The question is at which biaxial strain in the (0001) plane the volume per atom of Cd8Te3Se5 (P3m1) reaches 31.846 Å³, within 0.060 Å³. Calculations with PET-OMat-S in UPET 0.3.1 answer it. Runs are available only at the following settings: -3, -2, -1 and 0 %.

At -2 % the result is 31.480 Å³. The value so far is too low. It is known that stretching a crystal usually gives it more volume. The next setting is chosen on the side this points to. That setting is -1 %. It gives 31.863 Å³. The result matches the target of 31.846 Å³ within the tolerance. The search stops after two runs. A value of exactly 31.846 Å³ is expected near -1.04 %, by interpolation between the runs.